Search for the biaxial strain in the (001) plane that brings the maximum zone-centre phonon frequency without LO shift of SnSiO4 (Cmmm) to 919.4 cm⁻¹, within 3.0 cm⁻¹, using rigid-ion Morse calculations in LAMMPS. We are restricted to 0, +1, +2 and +3 %. Any other setting cannot be run.

First run at 0 %: 938.8 cm⁻¹.
An end setting was used first and its value is too high. Only one side is left to search, and +1 % comes next, with 917.3 cm⁻¹.
This is close enough to 919.4 cm⁻¹, so the search ends here, after two runs.
For exactly 919.4 cm⁻¹, interpolation between the runs gives a setting of about +0.90 %.